# A target maximum atomic spin moment among crystals of three elements

Among 12 crystals of three elements, one with a maximum atomic spin moment of 6.62 μB, within 0.20 μB, is sought. Candidates are calculated one at a time with r2SCAN+D3(BJ) in VASP 6.6.1. Each candidate's volume per atom is known from earlier calculations and appears in the following table.

```
candidate         structure  volume per atom (Å³)
CrSiTe3                 R-3                27.688
VP2S6                    R3                20.846
Gd2CuO4              I4/mmm                12.627
VI2Cl2                 Cmmm                28.837
VPtTe4                 P2/m                25.790
Ga2NiS4               P-3m1                19.307
CuSiO3                 Pmma                11.211
VSnSe4                 P2/m                23.304
RbEuCl3    cubic perovskite                34.381
Al2CuO4              spinel                 9.304
HfVSe4                P-3m1                22.663
CuSe2O5                C2/c                13.543
```

Within crystals of three elements, volume per atom and maximum atomic spin moment mostly rise together in earlier results, with a larger volume per atom giving a larger maximum atomic spin moment. This guides which candidate comes next.

The first candidate is CuSiO3, and its maximum atomic spin moment comes out as 0.69 μB. Too low, so the search moves to a larger volume per atom. RbEuCl3, at 34.381 Å³, gives 6.59 μB. This crystal meets the target within the tolerance, which ends the search.